## Pressure as a control on the lattice parameter a of Cs2LiSbI6 (Fm-3m)

The aim here is to find the pressure at which Cs2LiSbI6 (Fm-3m) attains a lattice parameter a of 11.311 Å, to within 0.040 Å. The lattice parameter a is computed with PBEsol in the unnamed code. No settings other than 0, 1.5, 3 and 6 GPa were considered in the runs.

Starting at 0 GPa, the result is 11.788 Å. The current value is too high, and the physics offers a clear guide here: pressure usually shortens the lattice parameters. Following this, the search turns to 1.5 GPa, where the value is 11.492 Å. Fitting a straight line to the last two results gives an estimate of about 2.4 GPa. The nearest available choice is 3 GPa, where the calculation returns 11.284 Å. That result is close enough to the target, so no further runs are needed. In total the search took three runs.